Target: a change in volume per atom of -3.7 % ± 0.2 % for AlGaIn2N4 (P3m1). Setting varied: pressure. Method: PBE in ABINIT. Runs are available only at 3, 6, 9 and 12 GPa.

A first calculation at 12 GPa yields -6.9 %. A run at one limit of the range gave a value that is too low. The search can only move inward from there. Next comes 9 GPa, with a result of -5.4 %. The last two results, joined by a straight line, point to about 5.6 GPa. We run the nearest available setting, 6 GPa, and obtain -3.8 %. This meets the target of -3.7 % within the allowed deviation. No further runs are needed.